One candidate at a time, the maximum zone-centre phonon frequency without LO shift of 14 crystals of space group I-4m2 is calculated with PBEsol in Quantum ESPRESSO 7.5 until one comes to 748.2 cm⁻¹, within 30.0 cm⁻¹. Earlier calculations give the bulk modulus of each candidate:

| candidate | bulk modulus (GPa) |
|---|---|
| MgZn2SeS2 | 67 |
| HfBN2Cl | 149 |
| AlGa2As2N | 92 |
| TaSi2C3 | 212 |
| Al3As2P | 77 |
| AlIn4As5 | 59 |
| Al2BAsP2 | 98 |
| Zn5TeSe2S2 | 67 |
| AlGa2PN2 | 143 |
| Al2InN3 | 178 |
| Al2GaAsP2 | 81 |
| TiSi2SnO8 | 222 |
| TiSiO4 | 218 |
| Ga2InSbAs2 | 58 |

For crystals of space group I-4m2, previous results link a higher bulk modulus to a higher maximum zone-centre phonon frequency without LO shift in most cases, which informs the next choice. First calculated: MgZn2SeS2, at 363.3 cm⁻¹. The result falls short of the target. Next is a crystal with a higher bulk modulus, AlGa2PN2 (143 GPa), which gives 621.9 cm⁻¹. Joining the last two results by a straight line, the target corresponds to a bulk modulus near 180 GPa. Next is Al2InN3, at 178 GPa, giving 716.3 cm⁻¹. To bring the value up, TiSiO4 is taken next, with a higher bulk modulus of 218 GPa. It gives 794.2 cm⁻¹. Linear estimate: bulk modulus about 194 GPa. Nearest remaining candidate: TaSi2C3, at 212 GPa. Result: 792.1 cm⁻¹. The search ended without a match. The wanted crystal should have a bulk modulus between 178 GPa and 212 GPa. None of the untried candidates lies in this interval. Closest: Al2InN3, with 716.3 cm⁻¹.